We search 12 crystals of two elements for one with a band gap of 2.08 eV, allowing 0.10 eV either way. Each candidate is calculated on its own, with mBJ in VASP. A different method, r2SCAN, was used earlier to relax the crystal structures. For every candidate, the mean atomic mass is known in advance:

```
candidate  structure  mean atomic mass (u)
SiSn        wurtzite                 73.40
CeO2        fluorite                 57.37
ZnO         wurtzite                 40.69
Sn3N4         P6_3/m                 58.88
Ag2Te           Cmcm                114.45
Cs3Bi          Fm-3m                151.93
PbS         P6_3/mmc                119.63
Y2O3            Ia-3                 45.16
Mg3Bi2         P-3m1                 98.17
GeO2          rutile                 34.88
Si11Sn            C2                 35.64
ZnS             P3m1                 48.72
```

Here is a helpful pattern from earlier results: among crystals of two elements, the band gap mostly falls as the mean atomic mass rises. So we let the mean atomic mass guide our choice.

The first candidate is GeO2, which gives 3.73 eV. The value is above the target. We move to a higher mean atomic mass and pick SiSn, with 73.40 u, which gives 0.72 eV. A straight line through the last two results puts the target at a mean atomic mass of about 56.00 u. Of the crystals left, CeO2 comes nearest, with 57.37 u, and it gives 2.04 eV. This crystal meets the target of 2.08 eV, so no more candidates need to be checked. In total the search took three runs.